The task is to tune the share of Ni replaced by Pd for Ni (fcc) until its mean nearest-neighbour distance is 2.789 Å, give or take 0.020 Å. Each run is a PET-OMat-S calculation in UPET. The available settings are 0, 25, 50, 75 and 100 %. No other values can be run.

Starting at 25 % gives 2.570 Å. The value is too low. We do not yet know the direction, so we try 75 %. This gives 2.723 Å. Draw a straight line through the last two points. It hits the target near 97 %. The next run is at 100 % and gives 2.788 Å. The target of 2.789 Å is met at 100 %, with 2.788 Å.